Search among crystals of space group P-3m1 for a given minimum direct gap

Which of 10 crystals of space group P-3m1 has a minimum direct gap of 0.896 eV, within 0.100 eV? The minimum direct gap is calculated with OFR2 in VASP 6.6.1, one candidate at a time.

The mean atomic mass of the candidates, known in advance, is listed below.

```
candidate  mean atomic mass (u)
Sr2CaO3                    43.9
La2Se3                    102.9
HgPb2SeS2                 126.3
CdPb2SeS2                 111.7
MgPb2SeS2                  97.0
La2O3                      65.2
Sr2CaSe3                   75.4
Sr2CaS3                    51.9
La2S3                      74.8
Sr2CaTe3                   99.7
```

Earlier results for crystals of space group P-3m1 show that those with a higher mean atomic mass mostly have a smaller minimum direct gap. This guides the choice among the candidates.

First comes Sr2CaS3. Its minimum direct gap is 3.081 eV. The value is too high. With a higher mean atomic mass of 102.9 u, La2Se3 is next and gives 1.940 eV. Too high, so the search moves to a higher mean atomic mass. The choice is HgPb2SeS2, with 126.3 u, which gives 0.773 eV. Too low, so the search moves to a lower mean atomic mass. The choice is CdPb2SeS2, with 111.7 u, which gives 0.892 eV. This is the crystal that was looked for, and the search stops here.